# MnTe (NiAs type): adjusting biaxial strain in the (0001) plane to reach a chosen volume per atom

At which biaxial strain in the (0001) plane does MnTe (NiAs type) have a volume per atom of 21.489 Å³, within 0.020 Å³? We answer this question with PBEsol calculations in VASP. Only the settings -1.5, -1, -0.5 and 0 % are open to us for calculations.

We start at −1.5 % and obtain 21.122 Å³. The current value is too low, and stretching a crystal usually gives it more volume. The next setting is therefore −1 %. It returns 21.250 Å³. A straight line through the last two runs reaches the target at about −0.07 %. The nearest available setting is 0 %, which gives 21.498 Å³. The result falls within the tolerance, so no further run is needed.